The question is which of 10 crystals of space group Pmmn has a band gap of 1.34 eV to within 0.07 eV. The band gap is obtained candidate by candidate from revTPSS calculations in VASP 6.6.1. All structures had been relaxed with r2SCAN before the properties were calculated with a different method.

Each candidate's mean atomic mass is known already. These values are listed below.

\begin{tabular}{lr}
\hline
candidate & mean atomic mass (u) \\
\hline
NbNi3 & 67 \\
ZrGeO4 & 38 \\
MgSnO2 & 44 \\
Pd4SiGe & 88 \\
ZrTiO4 & 34 \\
Ni3Mo & 68 \\
ScTaC2 & 62 \\
V2O5 & 26 \\
TiVSiGe & 50 \\
ZnSnO2 & 54 \\
\hline
\end{tabular}

Among crystals of space group Pmmn, a higher mean atomic mass has mostly gone together with a smaller band gap in earlier results. This trend, which we apply only within crystals of space group Pmmn, guides our choice.

Beginning with NbNi3, we find a band gap of 0.00 eV. Since the result is below the target, we turn to a crystal with a lower mean atomic mass, namely ZrGeO4 (38 u). It gives 1.32 eV. The search is thus finished after two runs, since this crystal is the one we set out to find.